For AlInO3 (P6_3/mmc), the biaxial strain in the (0001) plane yielding a minimum direct gap of 4.510 eV to within 0.010 eV is sought. HSE06@PBE calculations with GPAW 26.7.0 are used for this purpose. All calculations were carried out on structures previously relaxed with r2SCAN. Only the settings -1.5, -0.75, 0, +0.75 and +1.5 % were accessible to the calculations.

The first run, at +1.5 %, gives 4.207 eV. The value from the first run at an extreme setting was found to be too low, which left settings on one side only. +0.75 % was taken next and gave 4.282 eV. A linear estimate from the last two runs places the target near −1.53 %, so the closest available setting, −1.5 %, is used next and yields 4.506 eV. With this value, the target of 4.510 eV is reached within the tolerance after three runs, and the search was stopped.